## Finding the biaxial strain in the (100) plane that gives Cu2ZnSnSe4 (I-4) a target mean nearest-neighbour distance

The goal is a mean nearest-neighbour distance of 2.421 Å, within 0.001 Å, for Cu2ZnSnSe4 (I-4), and the setting we vary is the biaxial strain in the (100) plane. All runs use PBEsol in the unnamed plane-wave code. The calculations can only be carried out at -0.5, 0, +0.5 and +1 %, so the answer has to come from among these settings.

A first run at 0 % comes out at 2.418 Å.

Our current value is too low. Physics points the way here: stretching a crystal usually moves its atoms apart. Following that, we moved to +0.5 % and obtained 2.421 Å.

This is within the tolerance, so +0.5 % is the answer, with a value of 2.421 Å.